Which of 9 crystals that contain hafnium has a mean nearest-neighbour distance of 2.257 Å, to within 0.020 Å? To answer this, the mean nearest-neighbour distance is calculated with PBEsol in the unnamed plane-wave code for one candidate at a time.

Known values of the mean atomic mass for all candidates are collected in the table below.

```
candidate,structure,mean atomic mass (u)
HfAl2W3C2,P3m1,101.0
Sr2ZrHfO6,P4/mcc,54.1
Hf2SiC,Pmn2_1,99.3
Zr2HfN3,P-3m1,67.2
Hf3NbO8,Pmm2,63.0
ZrHf3N4,Cmmm,85.3
Hf2GeN4,I-42d,69.4
Hf2TaSi2,P4/mbm,118.8
HfWSi,Ima2,130.1
```

Among crystals that contain hafnium, a higher mean atomic mass has in earlier results mostly gone together with a larger mean nearest-neighbour distance. The search draws on this tendency. The first calculation, for Hf2GeN4, gives a mean nearest-neighbour distance of 1.920 Å. Since the value falls short of the target, the next candidate should have a higher mean atomic mass. The choice falls on Hf2TaSi2 (118.8 u), which gives 2.558 Å. The last two results, joined by a straight line, point to a mean atomic mass of about 95.5 u. This is best matched among the remaining candidates by Hf2SiC (99.3 u), for which the value is 2.348 Å. A straight line through the preceding two results meets the target at a mean atomic mass of approximately 90.9 u. The candidate closest to this is ZrHf3N4, with 85.3 u, and it yields 2.244 Å. Accordingly, this is the crystal that was looked for, and no further candidates need be examined.